The mean nearest-neighbour distance of GaIn3O6 (R3) is to be brought to 2.070 Å, within 0.001 Å, by a suitable choice of strain along [0001] under uniaxial stress. The calculations use PBE in Quantum ESPRESSO. Only the settings -2.4, -1.2, 0, +1.2 and +2.4 % are available for runs.

The result of the first run, at 0 %, is 2.073 Å. It is known that stretching a crystal usually moves its atoms apart. As the value obtained so far is too high, the search moves to -2.4 %, and the result there is 2.067 Å. A linear estimate from the last two results places the target near -1.2 %, so the next run is at -1.2 %, the closest setting. It gives 2.070 Å. The result lies within the tolerance, and the search stops here.